Among 12 crystals that contain lanthanum, the workflow seeks one with a volume per atom within 0.50 Å³ of 14.95 Å³, calculating the volume per atom with MACE-MPA-0 in MACE 0.3.16 for one candidate at a time.

The following table gives the mean atomic mass of every candidate, known in advance.

```
candidate            mean atomic mass (u)
LaMgSi (I4_1md)                     63.77
La3ScTi2O9 (P4/mmm)                 46.76
LaY5Ta2O14 (C2/m)                   53.15
LaRhSb (P-62m)                     121.19
KLaHfSnO6 (F-43m)                   57.12
LaGa6 (P4/nbm)                      79.61
LaAsO3 (P2_1/m)                     52.37
La5Sn3Cl (P6_3/mcm)                120.68
La2ScRuO6 (Fm-3m)                   51.98
La2VFeO6 (P4/mmm)                   48.06
LaMg2TaO6 (C2/m)                    46.45
La3Rh3Sn2Sb (Amm2)                 120.52
```

The choice is guided by earlier results for crystals that contain lanthanum: a higher mean atomic mass there mostly comes with a larger volume per atom.

The first candidate is LaGa6, with a volume per atom of 20.54 Å³. To lower the result, LaAsO3 is tried, with a lower mean atomic mass of 52.37 u. It gives 14.62 Å³. The crystal therefore meets the target 14.95 Å³, which completes the search.